The pressure at which Ga4GeO8 (C2/m) reaches a given lattice parameter a

Question: at which pressure does the lattice parameter a of Ga4GeO8 (C2/m) reach 12.4292 Å, within 0.0400 Å? Calculations with BLYP in SIESTA 5.4.2 answer it. Runs can be made only at 0, 3, 6 and 12 GPa. Settings in between cannot be run.

First run: 0 GPa, giving 12.5786 Å. Because pressure usually shortens the lattice parameters and the current value is too high, the next setting to try is 3 GPa. This yields 12.4141 Å. The result is close enough to the target 12.4292 Å. No further run is needed. The runs, interpolated, place exactly 12.4292 Å near 2.72 GPa.